This search looks for the biaxial strain in the (0001) plane that brings the mean nearest-neighbour distance of ZrSnO4 (P-3m1) to 2.1253 Å, within 0.0010 Å, using PET-OMat-S+D3(BJ) in UPET 0.3.1. Possible settings: -1.5, -0.75, 0, +0.75 and +1.5 % only.

At 0 % the result is 2.1188 Å. Stretching a crystal usually moves its atoms apart. With the current value too low, that points to +1.5 %, which gives 2.1334 Å.

A linear estimate from the last two runs points to about +0.67 %. The closest available setting, +0.75 %, gives 2.1259 Å. This is within the tolerance, so the search ends.